# Screening crystals that contain tantalum by mean nearest-neighbour distance

The task is to find, among 11 crystals that contain tantalum, one with a mean nearest-neighbour distance of 1.89 Å within 0.03 Å. Candidates are calculated one after another using PBEsol in Quantum ESPRESSO. The table below lists the mean atomic mass of each candidate, which is already known.

```json
[
  {"candidate": "TiTaSi2", "structure": "Immm", "mean atomic mass (u)": 71.2},
  {"candidate": "TaNbO5", "structure": "C2/m", "mean atomic mass (u)": 50.6},
  {"candidate": "Ti3TaW4", "structure": "Cmmm", "mean atomic mass (u)": 132.5},
  {"candidate": "Ta3Al2Si2C3", "structure": "R3m", "mean atomic mass (u)": 68.9},
  {"candidate": "TaNb2N3", "structure": "Cmmm", "mean atomic mass (u)": 68.1},
  {"candidate": "TaIrO4", "structure": "P2_1/c", "mean atomic mass (u)": 72.9},
  {"candidate": "LiTa2AgO6", "structure": "R32", "mean atomic mass (u)": 57.3},
  {"candidate": "Ta2CoO6", "structure": "C2/m", "mean atomic mass (u)": 57.4},
  {"candidate": "Y2TaNbO8", "structure": "P-4m2", "mean atomic mass (u)": 48.3},
  {"candidate": "Sr2TaAlO6", "structure": "Fm-3m", "mean atomic mass (u)": 47.9},
  {"candidate": "Ta3NbC2", "structure": "P2_1/m", "mean atomic mass (u)": 110.0}
]
```

Earlier results for crystals that contain tantalum show that those with a higher mean atomic mass mostly have a larger mean nearest-neighbour distance, and we use this to guide the choice.

For Ta3NbC2, the first candidate, the calculated mean nearest-neighbour distance is 2.18 Å. The result is above the target, so we move to a crystal with a lower mean atomic mass. We choose TaIrO4 (72.9 u), which gives 2.02 Å. Since the value is too high, we try Ta2CoO6, whose mean atomic mass is lower at 57.4 u. The result is 1.88 Å. This crystal meets the requirement, so no further candidates need to be checked.